We look for the crystal among 10 films that contain oxygen whose electron affinity is 4.13 eV, within 0.10 eV, and calculate the electron affinity of one candidate at a time with PBEsol in VASP.

Earlier calculations give the band gap of each candidate, as the table below lists.

| candidate | crystal structure | film | band gap (eV) |
|---|---|---|---|
| HfTiO4(001) | C2/m | 7.2 Å | 3.064 |
| SnSiO4(100) | Pmn2_1 | 7.4 Å | 0.569 |
| SrWO4(001) | I4_1/a | 8.9 Å | 4.433 |
| Zr3Se2O4(001) | – | 8 Å, Se at the surface | 0.770 |
| SiO2(100) | P2_1 | 4.4 Å | 5.487 |
| MgWO4(001) | P2/c | 9.9 Å | 3.173 |
| MgBeO2(11-20) | P3m1 | 7.5 Å | 3.449 |
| Li4TaAlO6(010) | Amm2 | 5.2 Å | 3.152 |
| NbGaO4(110) | C2/m | 3.6 Å | 3.441 |
| Ga2SiGeO7(010) | Cm | 4.1 Å | 1.794 |

For films that contain oxygen, earlier results link a larger band gap to a smaller electron affinity in most cases, and the search relies on this link.

1. First in line is Li4TaAlO6(010), with a calculated electron affinity of 1.99 eV.
2. To raise the result, the next candidate is Zr3Se2O4(001), whose band gap of 0.770 eV is smaller. It gives 5.09 eV.
3. The linear estimate from the two latest results points to a band gap near 1.508 eV. The closest remaining candidate is Ga2SiGeO7(010), at 1.794 eV, which yields 4.61 eV.
4. A straight line through the last two results puts the target at a band gap of about 2.818 eV. Of the candidates left, HfTiO4(001) comes nearest with 3.064 eV, and it gives 4.13 eV.

This crystal fits the target of 4.13 eV, and the search concludes after four runs in total.